Setting the pressure for a given mean nearest-neighbour distance of Si2Ge3Sn (P3m1)

It is to be determined at which pressure a mean nearest-neighbour distance of 2.441 Å ± 0.002 Å is obtained for Si2Ge3Sn (P3m1). PBE calculations are run in CP2K 2026.2 for this. Runs may be carried out at 0, 1, 2 and 3 GPa, and at no other settings.

The first run is made at 0 GPa, and 2.464 Å is obtained.
Because pressure usually brings the atoms closer together, a value that is too high indicates on which side the next setting should lie. The setting 2 GPa was taken and yielded 2.441 Å.
The result lies close enough to the target, and no further runs are needed. In total, two runs were made.